Finding the share of Sn replaced by Ge at which HfSn3O8 (C2/m) reaches a given volume per atom

I looked for the share of Sn replaced by Ge at which the volume per atom of HfSn3O8 (C2/m) comes to 9.981 Å³, within 0.100 Å³, using LDA in VASP 6.6.1. The available settings for runs are 0, 33.3, 66.7 and 100 %, and no others.

Run one, at 66.7 %: 10.559 Å³. Since the result is too high and a single run shows no direction, I ran 0 % next. It gives 11.998 Å³. Drawing a straight line through the last two results puts the target near 93 %. I ran the nearest setting, 100 %, and got 9.917 Å³. This meets the target of 9.981 Å³ within the tolerance, and the search stops after three runs.